**The density of states near the Fermi level of crystals that contain hafnium and the closest match to a target**

Of 9 crystals that contain hafnium, one is sought whose density of states near the Fermi level comes to 0.634 states/eV per atom, within 0.020 states/eV per atom. Each candidate is calculated in turn with PW91 in GPAW.

Each candidate's volume per atom, as found in earlier calculations, appears in the table below.

| candidate | structure | volume per atom (Å³) |
|---|---|---|
| HfNi2 | cubic Laves | 13.9 |
| HfTaCN | P3m1 | 11.5 |
| HfTiC2 | P4/mmm | 11.5 |
| HfNbCN | P3m1 | 11.5 |
| HfCu | CsCl type | 17.0 |
| ZrHfN2 | P-6m2 | 11.9 |
| Zr3HfC4 | Pm-3m | 12.9 |
| HfTaC2 | P4/mmm | 11.9 |
| HfBe5 | P6/mmm | 10.2 |

Among crystals that contain hafnium, a larger volume per atom has mostly gone with a higher density of states near the Fermi level in earlier results, and the search uses this as a guide.

1. Starting with HfTaCN, the result is 0.202 states/eV per atom.
2. The result is too low. A crystal with a larger volume per atom follows, HfNi2 at 13.9 Å³, and gives 0.641 states/eV per atom.

This crystal meets the target of 0.634 states/eV per atom within the tolerance and is the one that was looked for.